At which thickness of a film with (001) faces does the surface energy of WMo (P2_1/m) reach 3.600 J/m², give or take 0.006 J/m²? Calculations with PET-OMAD-S in UPET can answer that. The possible settings are 5.1, 10.3, 15.4 and 20.5 Å. Runs at other values are not an option.

A first calculation at 15.4 Å yields 3.616 J/m². That lies above the target. To see which way to go, a second run is made at 20.5 Å, and it gives 3.618 J/m². The result moved away from the target, so we turn around and try 10.3 Å, which gives 3.599 J/m². That is close enough, and the search ends.